**Control of the mean nearest-neighbour distance of ScAlN2 (R-3m) by way of the biaxial strain in the (0001) plane**

The aim is to find the biaxial strain in the (0001) plane at which ScAlN2 (R-3m) has a mean nearest-neighbour distance of 2.101 Å, to within 0.002 Å. Each run uses PBEsol in GPAW. Calculations are available only at -2.4, -1.6, -0.8 and 0 %.

At 0 %, the starting point, the result is 2.112 Å. The current result is too high, and stretching a crystal usually moves its atoms apart. This points to −1.6 % as the next setting. The run there gives 2.092 Å. By a linear estimate from the two most recent runs, the target lies at about −0.88 %. At −0.8 %, the nearest available setting, the result is 2.102 Å. The target was 2.101 Å. This result is within the tolerance, so no further run is needed.